## VNCl (Cmmm): volume per atom against pressure

The task is to determine the pressure that brings the volume per atom of VNCl (Cmmm) to 13.13 Å³, allowing a deviation of 0.03 Å³. Each run is a PET-OMat-S calculation in UPET. Consider only 0, 2, 4 and 6 GPa, since runs at any other setting are not possible here.

The first run, at 0 GPa, gives 13.76 Å³. The value so far is too high. Since pressure lowers the volume per atom, the next setting is 4 GPa. It gives 13.30 Å³.

The line through the two most recent results meets the target at roughly 5.5 GPa. Rounded to an available setting, this is 6 GPa, giving 13.12 Å³. This meets the target of 13.13 Å³ within the tolerance. The search ends after three runs.